# Screening films with (010) faces for electron affinity

Exercise: which of 13 films with (010) faces has an electron affinity of 1.982 eV, within 0.080 eV? The electron affinity is calculated one candidate at a time with HSE06@PBE in GPAW. The geometries used here come from an earlier relaxation with r2SCAN. From earlier calculations, the candidates have the following band gap:

| candidate | crystal structure | film | band gap (eV) |
|---|---|---|---|
| BiSI(010) | Pnma | 4.2 Å | 3.025 |
| LiInSe2(010) | Pna2_1 | 8.4 Å | 2.793 |
| Na3BiO4(010) | P2/c | 13.4 Å | 2.548 |
| Ge2SnN4(010) | P2_1/m | 8.0 Å | 1.262 |
| PbSnS2(010) | Amm2 | 8.2 Å | 1.716 |
| TlAgTe(010) | Pnma | 4.8 Å | 1.136 |
| MgSiN2(010) | Pna2_1 | 12.9 Å | 4.324 |
| CaCl2(010) | Pnnm | 19.2 Å | 6.821 |
| MgCdHgTe3(010) | Imm2 | 4.6 Å | 2.380 |
| AlIn2Sb2As(010) | Imm2 | 19.8 Å | 0.826 |
| In4AsP3(010) | Cm | 6.3 Å | 1.811 |
| CaH2(010) | Pnma | 3.5 Å | 4.857 |
| CsGeBr2Cl(010) | Cm | 8.0 Å | 3.960 |

Earlier results for films with (010) faces show that those with a larger band gap mostly have a smaller electron affinity. This guides the choice of the next candidate. For AlIn2Sb2As(010), the first candidate, the calculation gives 4.000 eV. This result is too high. A crystal with a larger band gap is tried next. That is MgSiN2(010), with a band gap of 4.324 eV. It gives 2.050 eV. This is the required crystal. The search took two runs.